Finding the biaxial strain in the (001) plane at which Si2N2O (Cmc2_1) reaches a target band gap

At which biaxial strain in the (001) plane does Si2N2O (Cmc2_1) attain a band gap of 6.217 eV within 0.020 eV? I address this question with HSE06@PBE in GPAW. For the crystal structures, I relied on a prior relaxation performed with PBEsol. The settings available to me were 0, +1, +2 and +3 %, and I have no results in between.

I start at +3 % and obtain 6.074 eV.
My first result, obtained at one limit of the settings, was below the target. With only one direction left to explore, I ran +2 % next and obtained 6.224 eV.
This matches the target of 6.217 eV within the tolerance, so I stopped the search after two runs.
By interpolation between the runs, a value of exactly 6.217 eV corresponds to roughly +2.05 %.